# Tuning the share of Au replaced by Co to reach a chosen lattice parameter a for ThAu2 (P6/mmm)

For ThAu2 (P6/mmm), the question was which share of Au replaced by Co would bring the lattice parameter a to 4.2630 Å, within 0.0400 Å. Runs with PET-OMat-S in UPET were made to settle it. The available settings were 0, 25, 50 and 75 %, and no calculations were made between or beyond them.

A first run was made at 50 %. It gave 4.3733 Å. Too high, but one run alone did not reveal which way to move. A run at 75 % followed and gave 4.1591 Å. The settings 50 % and 75 % were neighbours, and the target of 4.2630 Å lay between their results. Neither result fell within the tolerance, so the search ended without a match. The closer of the two was 75 %, with 4.1591 Å. A straight line between the two results reached the target at about 63 %.